Selection from crystals that contain cadmium on the basis of Young's modulus

Among 9 crystals that contain cadmium, the one with a Young's modulus of 47.1 GPa, within 3.0 GPa, was sought. The Young's modulus was calculated for one candidate at a time at the PBEsol level with the unnamed code. The following table lists the candidates together with their mean nearest-neighbour distance, taken from earlier calculations.

| candidate | structure | mean nearest-neighbour distance (Å) |
|---|---|---|
| Na6CdBr8 | Fm-3m | 2.87 |
| ZnCdO2 | R-3m | 2.20 |
| ZnBe2CdTe2Se2 | Cm | 2.37 |
| CdAu2SiTe4 | I-42m | 2.63 |
| Cd6Se5S | P31m | 2.59 |
| Zn2Cd2SeS3 | R3m | 2.42 |
| Zn2Cd4Te3Se3 | Cm | 2.56 |
| MgCr4CdSe8 | F-43m | 2.52 |
| Mg3Cd3SeS5 | Pmm2 | 2.63 |

Candidates were selected with the help of earlier results for crystals that contain cadmium, which show that a larger mean nearest-neighbour distance mostly coincides with a lower Young's modulus.

A value of 138.1 GPa was obtained for the first candidate, ZnCdO2. The result lay above the target. Accordingly, a candidate with a larger mean nearest-neighbour distance was selected, namely CdAu2SiTe4 (2.63 Å), which gave 44.4 GPa. Since this result lies within the tolerance, the search was concluded with this crystal.